Which of 11 crystals of space group P6_422 has a formation energy of -0.5586 eV/atom, within 0.1000 eV/atom? Calculations with PBEsol in VASP answer this, one candidate at a time. For each of the candidates, the mean nearest-neighbour distance has been determined in previous calculations. The values are as follows.

```
candidate  mean nearest-neighbour distance (Å)
VSi2                                     2.471
FePO4                                    1.589
TaSi2                                    2.566
CdTe                                     2.838
AlPO4                                    1.564
ZnTe                                     2.664
LuPO4                                    1.659
HgTe                                     2.848
SiO2                                     1.617
VGa2                                     2.562
SnO2                                     1.934
```

In earlier results for crystals of space group P6_422, the mean nearest-neighbour distance and the formation energy have mostly risen together, so that a larger mean nearest-neighbour distance points to a higher formation energy. This serves as a guide for the search.

The search starts with SiO2, and the result is -2.8768 eV/atom. Being too low, this points towards a larger mean nearest-neighbour distance. The candidate ZnTe, with a mean nearest-neighbour distance of 2.664 Å, gives -0.2736 eV/atom. A straight line through the last two results puts the target at a mean nearest-neighbour distance of about 2.549 Å. Of the candidates left, VGa2 comes nearest, with 2.562 Å, and it gives -0.0650 eV/atom. With VGa2 the result moves away from the target rather than towards it. The mean nearest-neighbour distance is thus not all that matters, though it still guides the further search. Since the result exceeds the target, we turn to a smaller mean nearest-neighbour distance and take VSi2, with 2.471 Å, which gives -0.5944 eV/atom. With this value inside the tolerance, the crystal in question has been found.